# Finding the strain along [010] under uniaxial stress at which YAl2N3 (Cmc2_1) reaches a target band gap

Calculations with PBEsol in VASP 6.6.1 determine at which strain along [010] under uniaxial stress the band gap of YAl2N3 (Cmc2_1) reaches 2.12 eV within 0.01 eV. Calculations are available only at -2, -1, 0, +1 and +2 %.

The first run, at 0 %, gives 2.19 eV. This exceeds the target, and a single point does not show which way to move. A run at -1 % gives 2.15 eV. A straight line through the last two runs reaches the target at about -1.7 %. The nearest available setting, -2 %, gives 2.12 eV. The target is met at -2 %, with 2.12 eV, after three runs.